Which of the crystals that contain lead reaches a chosen transverse speed of sound

This section searches 11 crystals that contain lead for a transverse speed of sound of 1.8 km/s, with a tolerance of 0.1 km/s. We compute the transverse speed of sound of one candidate after another with optB88-vdW in CP2K. The table below gives the known mean atomic mass of each candidate.

| candidate | structure | mean atomic mass (u) |
|---|---|---|
| CdPbAs2 | I-42d | 117 |
| YPb3 | Cu3Au type | 178 |
| PbTiO3 | cubic perovskite | 61 |
| Cd3PbSe4 | Pm-3m | 108 |
| SnPbO3 | cubic perovskite | 75 |
| PbZrO3 | cubic perovskite | 69 |
| PbSe | rock salt | 143 |
| HgPbTe2 | R-3m | 166 |
| SnPbTeS | P4/mmm | 121 |
| SnPb3Te4 | Pm-3m | 156 |
| HfPbO3 | cubic perovskite | 87 |

The choice of the next candidate follows a trend seen in earlier results for crystals that contain lead: a higher mean atomic mass mostly comes with a lower transverse speed of sound.

We begin with PbZrO3, which gives 3.2 km/s.

Since the result exceeds the target, the next candidate has a higher mean atomic mass. We take SnPbTeS (121 u) and find 2.0 km/s.

This result is too high, so we turn to a crystal with a higher mean atomic mass: PbSe, whose mean atomic mass is 143 u. It gives 1.9 km/s.

Here the result agrees with the target of 1.8 km/s, which identifies this crystal as the one sought.